## Al2SeS (P3m1): finding the biaxial strain in the (0001) plane that gives a chosen minimum direct gap

This section determines the biaxial strain in the (0001) plane at which Al2SeS (P3m1) attains a minimum direct gap of 2.332 eV, with a tolerance of 0.020 eV. All runs use LDA in PySCF 2.15.1. The structures used here come from an earlier relaxation with PBE+D3(BJ). Runs are possible at -0.8, 0, +0.8 and +1.6 % and at no other setting.

At 0 %, the calculation yields 2.247 eV.
The result lies below the target. A single run cannot reveal the trend, so the next run is at +0.8 %. The value there is 2.053 eV.
This moved the result further from the target. The opposite side is tried next, at -0.8 %, with a result of 2.337 eV.
With this result the target is met within the tolerance. In total the search took three runs.
An interpolation between the runs places the exact value of 2.332 eV near -0.756 %.

The runs discussed so far are summarised in the table below, in the sequence in which they were performed.

| strain (%) | minimum direct gap (eV) |
|---|---|
| 0 | 2.247 |
| 0.8 | 2.053 |
| -0.8 | 2.337 |